Goal: find which of 10 crystals that contain germanium has a minimum direct gap of 2.46 eV, within 0.09 eV. We calculate the minimum direct gap one candidate at a time with PBE+rVV10L in VASP. All geometries had been relaxed with PBE before this step.

Known mean atomic mass values for the candidates:

\begin{tabular}{lrr}
\hline
candidate & structure & mean atomic mass (u) \\
\hline
Ge3Sn2Te5 & Cm & 109 \\
Ti2GePbO6 & I4mm & 47 \\
Ge2SiN4 & P2\_1/m & 33 \\
ZrTiGe4O12 & C2 & 35 \\
Ge2SnN4 & P2\_1/m & 46 \\
SiGe & zinc blende & 50 \\
Ge2N2O & Imm2 & 38 \\
ScAuGe & half-Heusler & 105 \\
Ge3Sn2Te5 & C2/m & 109 \\
TiPtGe & half-Heusler & 105 \\
\hline
\end{tabular}

For crystals that contain germanium, past results show mean atomic mass and minimum direct gap mostly moving in opposite directions: a higher mean atomic mass, a smaller minimum direct gap. That steers the search.

We started with Ge3Sn2Te5 (Cm). Its minimum direct gap comes out at 0.51 eV.

Below target. Next is Ti2GePbO6, with a lower mean atomic mass (47 u). Result: 2.52 eV.

So this crystal is the one the search was after. Done after two runs.